Target: a Fermi velocity of 6.29 ×10⁵ m/s (within 0.06 ×10⁵ m/s) for MoP (WC type). The biaxial strain in the (0001) plane is varied and each setting is calculated with rSCAN in GPAW. The entries for this crystal cover -1.2, 0, +1.2 and +2.4 % and no other settings.

Starting at −1.2 %, the run gives 6.62 ×10⁵ m/s.

Because the first run, at the end of the range, gave too high a value, all remaining candidates lie on one side. The next is +1.2 %, with a result of 5.90 ×10⁵ m/s.

By linear estimate from the last two runs, the target lies near −0.1 %. The run at 0 %, the closest setting available, gives 6.28 ×10⁵ m/s.

With this run the target of 6.29 ×10⁵ m/s is reached within the tolerance, after three runs in all.